Search for a target transverse speed of sound among crystals that contain vanadium

Among 11 crystals that contain vanadium, one with a transverse speed of sound of 3.707 km/s within 0.200 km/s is sought. Candidates are calculated one after another using r2SCAN in VASP.

From earlier calculations, the candidates have the following values of mean nearest-neighbour distance.

| candidate | structure | mean nearest-neighbour distance (Å) |
|---|---|---|
| VB2 | P6/mmm | 1.913 |
| VGaO4 | Cmcm | 1.752 |
| V3Mo | Fm-3m | 2.620 |
| VPd2 | Immm | 2.683 |
| Ta2VN3 | R32 | 2.169 |
| VFeSb | half-Heusler | 2.492 |
| VCr3 | Fm-3m | 2.473 |
| HfV3C4 | Pm-3m | 2.146 |
| VN | WC type | 2.058 |
| VN | NiAs type | 2.049 |
| V2CrFe | Heusler | 2.481 |

In earlier work on crystals that contain vanadium, crystals with a larger mean nearest-neighbour distance were mostly found to have a lower transverse speed of sound. The search uses this tendency to select candidates. V3Mo is taken first and gives 2.056 km/s. As the result falls short of the target, the next candidate has a smaller mean nearest-neighbour distance. This is Ta2VN3, at 2.169 Å, which gives 4.471 km/s. Since the result is too high, VCr3 is chosen next for its larger mean nearest-neighbour distance (2.473 Å). Its calculation yields 3.791 km/s. The result matches the target of 3.707 km/s within the tolerance, so this is the crystal that was looked for.